# Which of the crystals of two elements has the wanted maximum zone-centre phonon frequency without LO shift

Problem: find a crystal among 9 crystals of two elements with a maximum zone-centre phonon frequency without LO shift of 229.20 cm⁻¹, within 30.00 cm⁻¹. Method: calculate the maximum zone-centre phonon frequency without LO shift with PBE in ABINIT, candidate by candidate. From earlier calculations we know the mean nearest-neighbour distance of each candidate. These values are collected below.

```
candidate            mean nearest-neighbour distance (Å)
BaI2 (Pnma)                                        3.542
Na2S (antifluorite)                                2.855
VC (rock salt)                                     2.081
AlH3 (R-3c)                                        1.725
NbC (rock salt)                                    2.241
AgTe3 (Im-3m)                                      3.073
InN (rock salt)                                    2.354
SiO2 (rutile)                                      1.773
TaC (rock salt)                                    2.238
```

For crystals of two elements, earlier results show that mean nearest-neighbour distance and maximum zone-centre phonon frequency without LO shift mostly move in opposite directions: a larger mean nearest-neighbour distance usually means a lower maximum zone-centre phonon frequency without LO shift. The choice follows from this.

First, VC is calculated. The result is 548.26 cm⁻¹.

The value exceeds the target, which points to a crystal with a larger mean nearest-neighbour distance. InN has 2.354 Å, and its calculation gives 246.26 cm⁻¹.

The search is therefore complete after two runs, and this crystal is the answer.